## Finding the pressure that gives Mg2Zn3O5 (R-3m) a chosen lattice parameter c

Problem: find the pressure for which the calculated lattice parameter c of Mg2Zn3O5 (R-3m) lies within 0.0300 Å of 37.0171 Å. Method: PBE, in VASP 6.6.1. Only the following settings are available for runs: 0, 3, 6 and 9 GPa.

We begin at 0 GPa and obtain 37.2566 Å.

Our current result is too high. We know that pressure usually shortens the lattice parameters, and this tells us to move to 3 GPa. There the value is 37.0376 Å. That is within the tolerance, and the search is complete.